The aim was to find which of 12 films with (010) faces had an ionisation energy of 5.029 eV, within 0.100 eV. The ionisation energy was calculated for one candidate at a time with PBEsol in GPAW. Earlier calculations had already given the band gap for every candidate. These values are shown in the table.

| candidate | crystal structure | film | band gap (eV) |
|---|---|---|---|
| AlGa3Sb4(010) | Cm | 8.7 Å | 0.587 |
| InTe(010) | C2/m | 8.9 Å | 0.522 |
| Li2AgCl3(010) | Immm | 10.5 Å | 2.954 |
| ZnSiN2(010) | Pna2_1 | 6.2 Å | 2.413 |
| HfO2(010) | P2_1/c | 7.7 Å | 1.938 |
| NaLiY2Se4(010) | C2/m | 10.1 Å | 1.371 |
| AlIn2P3(010) | Cc | 6.1 Å | 0.529 |
| Cs2CuAuO2(010) | C2/m | 8.7 Å | 0.871 |
| NaCo2AgO4(010) | C2/m | 5.7 Å | 0.198 |
| NaLiS2(010) | C2/m | 4.6 Å | 1.805 |
| AlGaS3(010) | Cm | 7.2 Å | 1.396 |
| K3Na2Cl5(010) | Immm | 6.1 Å | 4.980 |

Earlier results for films with (010) faces showed that those with a larger band gap mostly had a higher ionisation energy. This trend guided the choice of candidates.

First, AlIn2P3(010) was calculated. Its ionisation energy came out as 5.415 eV. Above target, so the search moved to a smaller band gap: NaCo2AgO4(010) (0.198 eV) gave 3.735 eV. From the last two points, a straight line gave about 0.453 eV for the band gap at the target. InTe(010), with 0.522 eV, was nearest among those left and gave 4.995 eV. Target met by InTe(010): 4.995 eV, after three runs.